Which share of Cl replaced by I gives Cs2SnPbCl6 (P4/mmm) the wanted volume per atom

Here I determine the share of Cl replaced by I at which Cs2SnPbCl6 (P4/mmm) reaches a volume per atom of 49.098 Å³, within 0.700 Å³, by calculation with PET-OMat-S in UPET 0.3.1. Runs are only possible at 0, 16.7, 50, 83.3 and 100 %.

I start at 100 %, which gives 51.108 Å³. Starting from the extreme setting gave a value that is too high, so I move inward to 50 %. The result is 44.301 Å³. From the last two points, a straight line gives roughly 85 %. The closest setting I can use is 83.3 %, and it gives 49.171 Å³. I am now within the tolerance of the target and stop after three runs.